## Tuning the distance to the site's neighbours of RuSi (P2_13) by share of Ru replaced by Fe

The question considered here is the share of Ru replaced by Fe at which RuSi (P2_13) attains a distance to the site's neighbours of 2.6428 Å, with a tolerance of 0.0002 Å. Calculations with r2SCAN+rVV10, carried out in the unnamed plane-wave code, are used to answer it. Calculations are available only at 0, 3.12, 6.25 and 12.5 %.

Starting at 0 %, the calculation gives 2.6854 Å.

A value that is too high at the very edge of the range leaves only one direction open. Accordingly, 6.25 % is tried next, with a result of 2.6429 Å.

This satisfies the tolerance. The search therefore ends, having required two runs in total.